Target: heat capacity at 300 K of 18.7 J/(K·mol of atoms), tolerance 0.2 J/(K·mol of atoms), among 12 crystals that contain tantalum. Heat capacity at 300 K is computed per candidate, using PBEsol in VASP.

Candidates with their known mean atomic mass:

| candidate | structure | mean atomic mass (u) |
|---|---|---|
| HfTa2C3 | I4/mmm | 96.1 |
| TaO | Pm-3m | 98.5 |
| TaV3 | Fm-3m | 83.4 |
| Ta2VB6 | R-3m | 53.1 |
| TaMo3 | Fm-3m | 117.2 |
| TiTaAl2 | Pmmm | 70.7 |
| TiTaRh6 | Fm-3m | 105.8 |
| TaPd | P4/mmm | 143.7 |
| TaIr3 | Cu3Au type | 189.4 |
| TaPd2 | Immm | 131.3 |
| ZrTaC2 | P4/mmm | 74.0 |
| TaW2Mo | F-43m | 161.1 |

Earlier results on crystals that contain tantalum show a trend: where mean atomic mass is higher, heat capacity at 300 K is mostly higher. Candidates are chosen with this in mind.

1. Starting point TaO, result 20.4 J/(K·mol of atoms).
2. The result is above target, so ZrTaC2, with a lower mean atomic mass of 74.0 u, is next. It gives 18.8 J/(K·mol of atoms).

This crystal is the one the search was looking for.